# Search over share of Ta replaced by Hf for a prescribed product of resistivity and mean free path of TaC (rock salt)

This section describes a search for the share of Ta replaced by Hf at which the calculated product of resistivity and mean free path of TaC (rock salt) equals 12.1 ×10⁻¹⁶ Ω m² within 1.0 ×10⁻¹⁶ Ω m². All runs used PBE as implemented in VASP 6.6.1. Runs are available at 0, 33.3, 66.7 and 100 % and at no other settings.

We began at 0 %, which yields 7.1 ×10⁻¹⁶ Ω m². An undershoot at the very first run, which used the outermost setting, leaves a single direction open. Moving one step in that direction, to 66.7 %, gives 12.6 ×10⁻¹⁶ Ω m². As this falls within the tolerance, the search stops, having taken two runs in total. Interpolation between the calculated points suggests that exactly 12.1 ×10⁻¹⁶ Ω m² corresponds to approximately 60.6 %.